Our goal is a longitudinal speed of sound of 8.032 km/s for BeTe (zinc blende), within 0.400 km/s, and the setting we can change is the share of Te replaced by S. We find it by running PBEsol calculations in Quantum ESPRESSO 7.5. To answer this, we work with a short list of settings: 0, 25, 50, 75 and 100 %. No other settings can be used for the runs.

The search starts at 0 %, where the result is 4.753 km/s.
A value that is too low at an extreme setting narrows the search a good deal: only the settings on one side are left. Following this, we move on to 50 %. The calculation gives 5.886 km/s.
We are closer now, though not yet there. Continuing the same way to 100 % gives 8.782 km/s.
Since the target is between what we found at 50 % and at 100 %, we next run at 75 %, which sits between these settings. The result is 6.915 km/s.
The search ends without a matching setting. The target of 8.032 km/s lies between the results for 75 % and 100 %, which are neighbouring settings, but neither result is within the tolerance. The closer of the two is 100 %, with 8.782 km/s. A straight line between the two results would reach the target at about 90 %.